### Crystals of space group Pnma: picking one by its mean nearest-neighbour distance

We have 10 crystals of space group Pnma and want one whose mean nearest-neighbour distance is 2.453 Å, give or take 0.030 Å. We calculate the mean nearest-neighbour distance for one candidate after another with PBEsol in the unnamed plane-wave code. The mean atomic mass is known for each crystal, and we list it below:

\begin{tabular}{lr}
\hline
candidate & mean atomic mass (u) \\
\hline
LaTa3O9 & 63.5 \\
Y2O3 & 45.2 \\
ZrPtSi & 104.8 \\
TlAgSe & 130.4 \\
YTa3O9 & 59.7 \\
TlHgTe & 177.5 \\
SnSO4 & 35.8 \\
MnB & 32.9 \\
ScTa3O9 & 56.3 \\
TiPtSi & 90.3 \\
\hline
\end{tabular}

We lean on a trend from earlier results. In crystals of space group Pnma, the ones with a higher mean atomic mass mostly show a larger mean nearest-neighbour distance, and that tells us where to look.

We try LaTa3O9 first and find 1.998 Å.

Too low. We move to a higher mean atomic mass and take ZrPtSi, whose mean atomic mass is 104.8 u. It gives 2.564 Å.

The linear estimate from our last two results points to a mean atomic mass of about 96.7 u. We take TiPtSi, nearest at 90.3 u, and get 2.463 Å.

So this is the crystal we are looking for, and we stop after three runs.